This section finds the isotropic strain at which the volume per atom of C (diamond) comes to 6.21 Å³, within 0.03 Å³, using calculations with PBE in the unnamed code. Calculations are available only at -1, 0, +1.5, +2.5 and +3 %.

A first run at 0 % yields 5.69 Å³.
The value found up to this point is too low. A stretched lattice has more volume per atom, so the search moves to +2.5 %, where the result is 6.13 Å³.
A straight line through the last two runs reaches the target at about +2.95 %. The nearest available setting is +3 %, which gives 6.22 Å³.
This meets the target of 6.21 Å³ within the tolerance, which ends the search.

All the runs described above are collected in the following table, in the order they were carried out.

```
strain (%)  volume per atom (Å³)
0                           5.69
2.5                         6.13
3                           6.22
```